Screening crystals of space group Cm by band gap

Here, 13 crystals of space group Cm are candidates. One of them should have a band gap of 1.01 eV, within 0.09 eV. The candidates are calculated one by one with r2SCAN, using VASP 6.6.1. For the structures, an earlier relaxation with PBEsol was used. The mean atomic mass of each candidate is available beforehand. It is shown here.

```
candidate	mean atomic mass (u)
NiPtRu2	113.98
Al2GaSb2P	66.36
Al3Ga3Sb5P	77.49
MgZn4HgO6	48.53
LiLu4CuAg2S8	77.66
Zr5HfN6O3	51.11
ZnCdHg2Te4	136.17
CdFeSeS	69.82
GaInSb2	107.02
Y3Sc2Al3N8	34.35
YAl2InO6	35.37
Ga3InAsP3	61.48
RuTeS	86.91
```

Earlier results are available for crystals of space group Cm. They show that those with a higher mean atomic mass mostly have a smaller band gap, and the candidates are chosen accordingly.

A first calculation is made for Ga3InAsP3. It gives 1.25 eV.

Too high a value is found. Next comes CdFeSeS, whose mean atomic mass is higher, at 69.82 u. The result is 0.46 eV.

The target is placed at a mean atomic mass of about 64.01 u by a straight line. The nearest candidate left is Al2GaSb2P, with 66.36 u. It gives 1.03 eV.

With this crystal, the search is complete after three runs.